The task is to find, among 8 crystals of space group Cm, one whose band gap is 1.4 eV, within 0.1 eV. Candidates are calculated one after another with PBEsol+D3(BJ) in GPAW. These calculations start from structures that had already been relaxed with PBEsol. The table below gives the known mean atomic mass of every candidate.

```
candidate      mean atomic mass (u)
SnSiO3                         39.0
Al3Ga2InP6                     43.4
MgZn2CdO4                      41.4
MgZnO2                         30.4
AlGa3O6                        33.2
Al3Ga3SbAs3P2                  58.2
AlSb                           74.4
Ga3AlN4                        36.5
```

The choice is guided by earlier results for crystals of space group Cm, where a higher mean atomic mass mostly went along with a smaller band gap.

The first candidate is AlSb, with a band gap of 0.0 eV.

Because the result is too low, Al3Ga3SbAs3P2 is calculated next. Its mean atomic mass of 58.2 u is lower, and it yields 1.0 eV.

The result is below the target, which points to a crystal with a lower mean atomic mass. For Al3Ga2InP6, with a mean atomic mass of 43.4 u, the value obtained is 1.4 eV.

This crystal meets the target, and the search ends after three runs.